Matching a required minimum direct gap within crystals that contain carbon

The question is which of 8 crystals that contain carbon has a minimum direct gap of 2.0 eV, within 0.1 eV. I calculate the minimum direct gap with PW91 in VASP 6.6.1, one candidate at a time. All structures used here had already been relaxed with PBEsol. Known values of the mean atomic mass for all candidates:

| candidate | structure | mean atomic mass (u) |
|---|---|---|
| VGaC2 | P6_3mc | 36.17 |
| SnCO4 | C2/m | 32.45 |
| SiC | wurtzite | 20.05 |
| LiC | Immm | 9.48 |
| Si3GeC2 | C222_1 | 30.15 |
| Al4C3 | R-3m | 20.57 |
| Al2CS | R3m | 24.51 |
| Si2CO6 | C222 | 18.24 |

Earlier results for crystals that contain carbon show that those with a higher mean atomic mass mostly have a smaller minimum direct gap. This relation guides the choice among the candidates. The first calculation, for SnCO4, gives a minimum direct gap of 1.5 eV. That is too low, so the next candidate should have a lower mean atomic mass. I chose Si3GeC2, whose mean atomic mass is 30.15 u. It gives 0.3 eV. The rule of thumb fails for Si3GeC2, whose result is further from the target. I note that mean atomic mass is not decisive and go on. Since the result is below the target, I picked a crystal with a lower mean atomic mass: Al2CS, at 24.51 u. It gives 1.8 eV. Linear estimate from the last two results: a mean atomic mass of about 23.76 u. Nearest remaining candidate: Al4C3, with 20.57 u. Result: 2.0 eV. The result meets the target value 2.0 eV, so this is the crystal I was looking for.